The question was at which uniaxial strain along x the band gap of GaCuSe2 (chalcopyrite) would reach 0.24 eV, within 0.01 eV. Calculations with LDA in the unnamed code were used to answer it. No settings other than -3, -2.25, -1.5, -0.75 and 0 % could be used for the runs.

The search began at -0.75 %, where the value came out at 0.21 eV. As the result lay below the target and the direction was not yet known, a second run was made at -2.25 %. This gave 0.28 eV.

By a linear estimate through the last two points, the target lay at about -1.39 %. At -1.5 %, the nearest setting that could be used, the result was 0.24 eV. It fell within the tolerance, so the search stopped at this point.